The task was to identify which of 10 crystals of space group P6/mmm has an elastic constant C33 of 465.98 GPa within 20.00 GPa. The elastic constant C33 was computed successively for individual candidates with PBEsol in GPAW 26.7.0. The following table gives the formation energy of the candidates, taken from earlier calculations.

```
candidate  formation energy (eV/atom)
VB2                             −0.78
Na2Tl                           −0.07
NbMoB4                          −0.57
CaSi2                           −0.36
HfB2                            −1.08
SrIn2                           −0.45
MoB2                            −0.35
SrAl2                           −0.20
LiGa2                           −0.23
LiZn2                           −0.15
```

The choice of candidates was guided by earlier results for crystals of space group P6/mmm, in which a higher formation energy mostly goes with a lower elastic constant C33.

The search started with MoB2, whose elastic constant C33 comes out as 414.31 GPa.

With the value below the target, the search moved to SrIn2, a crystal with a lower formation energy (−0.45 eV/atom), which gives 34.41 GPa.

Contrary to the rule of thumb, the result for SrIn2 moved away from the target, indicating that the formation energy is not the only factor. As the result falls short of the target, we turned to a crystal with a lower formation energy, namely HfB2 (−1.08 eV/atom), which yields 474.10 GPa.

This crystal thus satisfies the target of 465.98 GPa within the tolerance and is the one sought.